At what thickness of a film with (0001) faces does MgGeO3 (R-3) have a band gap of 4.58 eV, within 0.02 eV? This is determined by calculation, using r2SCAN in the unnamed plane-wave code. Runs are limited to 4.6, 9.3, 13.9 and 18.6 Å, and no intermediate settings are available.

Starting at 4.6 Å, the value obtained is 3.94 eV.

The initial run was made at a limit of the range, and its value is below the target. With only one side left to explore, the next run is 9.3 Å. The result is 4.58 eV.

That is close enough to the target, and the search stops at this point.